**Exercise: screening films that contain indium for a target surface energy**

Our target is a surface energy of 1.43 J/m², with a tolerance of 0.08 J/m². The candidates are 15 films that contain indium. We compute their surface energies one by one with PET-MAD-S 1.6 in UPET. The table lists the mean nearest-neighbour distance of each candidate. These values come from earlier calculations.

| candidate | crystal structure | film | mean nearest-neighbour distance (Å) |
|---|---|---|---|
| In2Si2O7(110) | C2/m | 5.2 Å | 1.7170 |
| AlGaIn2N4(11-20) | R3m | 6.7 Å | 1.9404 |
| InCuSe2(11-20) | P3m1 | 4.1 Å | 2.4282 |
| GaInAsP(11-20) | P3m1 | 6.2 Å | 2.4095 |
| GaInBAs3(11-20) | P3m1 | 5.9 Å | 2.2698 |
| InAs(110) | zinc blende | 4.4 Å | 2.5926 |
| GaInN2(11-20) | R3m | 8.4 Å | 1.9529 |
| In3As2N(100) | I-4m2 | 4.1 Å | 2.3413 |
| AlInSbN(11-20) | R3m | 3.8 Å | 2.0664 |
| In2CS(11-20) | P3m1 | 5.7 Å | 2.2411 |
| AlInAs2(11-20) | R3m | 6.3 Å | 2.4851 |
| Y2ScInN4(010) | Cm | 5.1 Å | 2.1866 |
| NaInSe2(11-20) | R-3m | 7.9 Å | 2.6856 |
| Sc3AlIn2N6(100) | C2/m | 4.8 Å | 2.1120 |
| GaInSbAs(11-20) | P3m1 | 4.3 Å | 2.5135 |

Earlier results give us a guide for films that contain indium. In them, the mean nearest-neighbour distance and the surface energy mostly move in opposite directions. So a larger mean nearest-neighbour distance points to a lower surface energy.

1. We start with GaInBAs3(11-20). The calculation gives 0.49 J/m².
2. The last result lies below the target. We pick AlGaIn2N4(11-20), since its mean nearest-neighbour distance of 1.9404 Å is smaller. Its result is 1.47 J/m².

This lies within the tolerance. The search therefore stops at this crystal.